The search concerns 12 crystals of space group I-4m2, and the goal is a band gap of 0.31 eV, within 0.06 eV. With r2SCAN in the unnamed code, the candidates are calculated one at a time. Values of the volume per atom, known from earlier calculations, are available for all candidates and are gathered below.

<table>
<tr><th>candidate</th><th>volume per atom (Å³)</th></tr>
<tr><td>Zn3SO2</td><td>14.0</td></tr>
<tr><td>Al3SbP2</td><td>23.2</td></tr>
<tr><td>GeSb2Te4</td><td>31.8</td></tr>
<tr><td>B3As2N</td><td>10.9</td></tr>
<tr><td>Sc8H</td><td>22.7</td></tr>
<tr><td>InAs</td><td>28.5</td></tr>
<tr><td>InP</td><td>25.2</td></tr>
<tr><td>AlB2N3</td><td>7.3</td></tr>
<tr><td>HgTe</td><td>28.0</td></tr>
<tr><td>GaP</td><td>20.2</td></tr>
<tr><td>GaB2As3</td><td>16.4</td></tr>
<tr><td>Nb3Au2H</td><td>15.5</td></tr>
</table>

Previous results for crystals of space group I-4m2 indicate that a larger volume per atom mostly comes with a smaller band gap. Candidates are chosen with this in mind.

A first calculation, for HgTe, yields a band gap of 0.00 eV.

This is too low, so a crystal with a smaller volume per atom comes next: InP, with 25.2 Å³. It gives 0.34 eV.

That matches the target of 0.31 eV within the tolerance, so this is the crystal that was looked for.